This search looks for the share of Co replaced by Ni that brings the longitudinal speed of sound of Co5Cu (Cm) to 5.30 km/s (tolerance 0.01 km/s). Calculations use EAM in LAMMPS 22 Jul 2025. The available settings are limited to 0, 20, 60, 80 and 100 %, and the answer must be sought among these.

The first run, at 0 %, gives 5.47 km/s. Since the first run already used an extreme setting and its value was too high, the search can only move one way. 60 % is next and gives 5.38 km/s.

That moved toward the target but fell short, so a run further on at 80 % gives 5.34 km/s. A straight line through the last two runs hits the target at about 100 %. The nearest available setting is 100 %, which gives 5.30 km/s. This falls within the tolerance of the target, and the search ends after four runs.